This section follows a search for the share of Cd replaced by Zn that brings the transverse speed of sound of CdO (rock salt) to 2.679 km/s, with a tolerance of 0.040 km/s, based on PBE runs in SIESTA 5.4.2. Runs are available at 0, 25, 50, 75 and 100 % and at no other settings, which means the setting in question can only be one of these.

The initial run is made at 100 % and gives 3.648 km/s. With the first run placed at an extreme setting and its result too high, the remaining choices all lay on one side of it. The search therefore continued with 50 %, and the result there was 2.885 km/s. A straight line through the last two runs reaches the target at about 37 %, so the nearest available setting, 25 %, is taken next and gives 2.750 km/s. The last step went in the right direction but not far enough, so the next run goes further, to 0 %, and gives 2.661 km/s. That is close enough to 2.679 km/s to fall within the tolerance, and no further runs were needed.